The question is at which biaxial strain in the (100) plane the density of Zn2SeS (P-4m2) reaches 4.66 g/cm³, within 0.01 g/cm³. I answered it with PET-MAD-S 1.6 calculations in UPET. The settings available to me are -1.5, 0, +1.5 and +3 %, and nothing in between.

I started at 0 %. That gives 4.75 g/cm³. The current value is too high. The relevant fact here is that stretching a crystal usually lowers its density. Following it, the next setting is +3 %. That run gives 4.57 g/cm³. A linear estimate through the last two runs points to about +1.5 %. +1.5 % is the nearest setting available, and it gives 4.66 g/cm³. This is close enough to 4.66 g/cm³. The search ends after three runs.